At which share of Br replaced by Cl does the lattice parameter a of Cs2CdPbBr6 (P4/mmm) come to 5.52 Å, within 0.01 Å? PBEsol calculations in VASP were used to find out. The calculations could be set up at 0, 16.7, 83.3 and 100 % and at no other settings.

Run one was done at 16.7 % and gave 5.69 Å. The result exceeded the target, and a single run did not show which way to go. A second run at 0 % gave 5.73 Å.

A straight-line estimate through the last two results gave roughly 88 %. Rounded to the nearest available setting, 83.3 %, this yielded 5.52 Å. That value lay within the tolerance, and the search was closed.